Screening crystals that contain bromine for a specified formation energy

The aim here is to identify, among 12 crystals that contain bromine, a crystal whose formation energy equals -0.25 eV/atom within 0.05 eV/atom. Candidates are calculated one after another with PBE in GPAW. The candidates, together with their volumes per atom from earlier calculations, are listed below.

```
candidate     structure  volume per atom (Å³)
Y2MgP2Br2           R3m                 29.13
CsCuBr3        P6_3/mmc                 32.53
Cs2Au2I3Br3        Fmm2                 41.10
K2OsBrCl5          I4mm                 28.40
Cs4TaBiBr12       P-3m1                 42.75
MgCuAsBr         P4/mmm                 20.19
Cu3AuBr4         I4/mmm                 21.40
KTlBr2            P-3m1                 38.25
Cs2SnPbBr6       P4/mmm                 42.28
NaAgIBr             R3m                 29.41
Cs2Zn2Br3Cl3      P-6m2                 31.90
BeBr2            P3_121                 26.84
```

Among crystals that contain bromine, a larger volume per atom has in earlier results mostly gone together with a lower formation energy. The search draws on this tendency.

The search begins with NaAgIBr, whose formation energy is calculated to be -0.91 eV/atom. This result is too low, so a crystal with a smaller volume per atom is taken next: MgCuAsBr, with a volume per atom of 20.19 Å³. It gives -0.28 eV/atom. The result matches the target of -0.25 eV/atom, so this crystal is the one sought.